## Worked exercise: finding the pressure that gives Al2GaPtRu2 (Cmmm) a chosen mean nearest-neighbour distance

The task is to find the pressure that brings the mean nearest-neighbour distance of Al2GaPtRu2 (Cmmm) to 2.570 Å, within 0.002 Å. Each run is a calculation with PBE in the unnamed plane-wave code. Runs are possible only at the settings 0, 2.5, 5, 7.5 and 10 GPa.

The first run is at 2.5 GPa. It gives 2.580 Å.

The value so far is too high. We know that pressure usually brings the atoms closer together. This tells us which side to search. The next setting is 5 GPa, and it gives 2.570 Å.

That is close enough to 2.570 Å. No further run is needed.